# Search among crystals that contain thallium for a wanted longitudinal speed of sound

Using CP2K with LDA, the longitudinal speed of sound was computed candidate by candidate to find which of 10 crystals that contain thallium comes to 4.4 km/s within 0.1 km/s.

The mean atomic mass is already known for every candidate and is listed below.

<table>
<tr><th>candidate</th><th>structure</th><th>mean atomic mass (u)</th></tr>
<tr><td>TlAgSe2</td><td>I-42d</td><td>117.5</td></tr>
<tr><td>Al2TlP3</td><td>I-4m2</td><td>58.5</td></tr>
<tr><td>TlBiS2</td><td>P6_3/mmc</td><td>119.4</td></tr>
<tr><td>CaTl3</td><td>Cu3Au type</td><td>163.3</td></tr>
<tr><td>InTlS2</td><td>P6_3/mmc</td><td>95.8</td></tr>
<tr><td>TlBiO3</td><td>cubic perovskite</td><td>92.3</td></tr>
<tr><td>Sc6TlSnB2</td><td>Fm-3m</td><td>61.4</td></tr>
<tr><td>KTlBr2</td><td>P-3m1</td><td>100.8</td></tr>
<tr><td>LaTlHg2</td><td>Heusler</td><td>186.1</td></tr>
<tr><td>Tl2Te5</td><td>I4/m</td><td>149.5</td></tr>
</table>

Since, for crystals that contain thallium, a higher mean atomic mass has mostly been found together with a lower longitudinal speed of sound, this trend served as a guide for the choice.

Calculation starts with KTlBr2, which gives 2.5 km/s.

Since the value falls short, a candidate with a lower mean atomic mass comes next. That is Al2TlP3 (58.5 u), which gives 5.5 km/s.

Next, Sc6TlSnB2 is chosen, since its mean atomic mass of 61.4 u lies nearest to 74.0 u, where a straight line through the last two results meets the target. It gives 5.8 km/s.

Contrary to the rule of thumb, the value for Sc6TlSnB2 lies further from the target, which indicates that the mean atomic mass alone does not decide the outcome. As the value is above the target, InTlS2 is chosen next for its higher mean atomic mass of 95.8 u, and it gives 3.7 km/s.

From a straight line through the two most recent results, the target corresponds to a mean atomic mass of roughly 84.3 u. The nearest remaining candidate, TlBiO3 (92.3 u), gives 4.4 km/s.

Hence this crystal is the one being looked for, and no further candidates need to be examined.